# Biaxial strain in the (0001) plane as a handle on the mean nearest-neighbour distance of AlIn2N3 (P3m1)

For AlIn2N3 (P3m1), the task is to tune the biaxial strain in the (0001) plane until the mean nearest-neighbour distance is 2.004 Å to within 0.002 Å. The calculations were done with MACE-MPA-0+D3(BJ) in MACE. We can only run at -2, -1, 0, +1 and +2 %, which means the closest match among those is the best we can report.

The first setting tried is 0 %, which gives 2.020 Å.

The value so far is too high. Since stretching a crystal usually moves its atoms apart, the next setting to try is -1 %, which gave 2.013 Å.

A straight-line fit to the last two runs points to about -2.3 %. The nearest setting is -2 %, with a result of 2.005 Å.

That's within the tolerance, so the search is done.